Which of 14 crystals of space group C2/m has a mean nearest-neighbour distance of 2.169 Å, within 0.030 Å, was determined by calculating the mean nearest-neighbour distance of the candidates one by one with r2SCAN+D3(BJ) in the unnamed plane-wave code.

The following table gives the known mean atomic mass for each candidate.

| candidate | mean atomic mass (u) |
|---|---|
| PtSn2Se2S4 | 79.85 |
| H4SeC9N2 | 13.69 |
| HfSeS | 96.51 |
| HfTaNb2S8 | 66.81 |
| Zr3TiNb2N6 | 49.28 |
| TiSn2Se2S4 | 63.50 |
| TaBr3O | 87.33 |
| Hf2Te3S | 128.64 |
| ZrTiSe4 | 75.83 |
| KSn2BiO6 | 58.15 |
| Ba2LaNbO6 | 60.25 |
| Y2Si2O7 | 31.45 |
| HfPtS4 | 83.64 |
| WSeS | 98.29 |

Candidates were selected with the help of earlier results for crystals of space group C2/m, which show that a higher mean atomic mass mostly coincides with a larger mean nearest-neighbour distance. For PtSn2Se2S4, the first candidate, the mean nearest-neighbour distance was calculated as 2.483 Å. The value being above the target, the next candidate was KSn2BiO6, which has a lower mean atomic mass (58.15 u). It gave 2.078 Å. Fitting a straight line to the last two results pointed to a mean atomic mass of about 63.03 u. Next was TiSn2Se2S4, with 63.50 u, the nearest available. Result: 2.533 Å. The result lay above the target. Accordingly, a candidate with a lower mean atomic mass was selected, namely Ba2LaNbO6 (60.25 u), which gave 2.175 Å. Agreement within the tolerance was thereby obtained, and the search among the crystals was ended after four runs.